Using PBE in the unnamed plane-wave code, we look for the biaxial strain in the plane normal to [111] that gives ZrC (rock salt) a pressure of -3.7 GPa, within 0.5 GPa. For this question the available settings are -2.5, -2.08, -1.67, -1.25, -0.83, -0.42, +0.42, +0.83, +1.25, +1.67 and +2.5 %, and the answer must be drawn from among them.

The first run, at -2.5 %, gives 8.7 GPa. It helps here to recall that stretching a crystal lowers the pressure in it. The value obtained so far is too high, so the next run uses -1.67 %, on the side this indicates, and yields 5.7 GPa. By a linear estimate from the two latest runs the target lies at about +0.93 %, so the next run is made at +0.83 %, the nearest setting available. It gives -2.6 GPa. A straight line through the last two runs reaches the target at about +1.16 %. The nearest setting available is +1.25 %, which gives -3.8 GPa. This lies within the tolerance of the target, so the search ends after four runs.